Strain along [001] under uniaxial stress needed for CoSi2 (fluorite) to reach a target Fermi velocity

The objective was a Fermi velocity of 7.483 ×10⁵ m/s (tolerance 0.005 ×10⁵ m/s) for CoSi2 (fluorite), adjusted through the strain along [001] under uniaxial stress. Runs were done in the unnamed code with PBEsol. Only the settings -3, -2, -1 and 0 % were available for runs.

The starting point was 0 %. The result was 7.552 ×10⁵ m/s. The search started from an end setting, where the value was found to be too high. This left settings on one side only. -2 % followed and yielded 7.486 ×10⁵ m/s. The result met the target of 7.483 ×10⁵ m/s within the tolerance, so no further runs were made.